Share of Cd replaced by Hg and the density of CdS (rock salt)

Search for the share of Cd replaced by Hg that brings the density of CdS (rock salt) to 7.8 g/cm³, within 0.2 g/cm³. The values are calculated with PBEsol in VASP. Runs can be made only at 0, 25, 50, 75 and 100 %. Settings in between cannot be run.

First run: 100 %, giving 9.5 g/cm³. The first run used a setting at one end of the range. Its result was too high. Only settings on one side remain. The next run uses 50 % and gives 7.8 g/cm³. This lies within the tolerance. The search ends.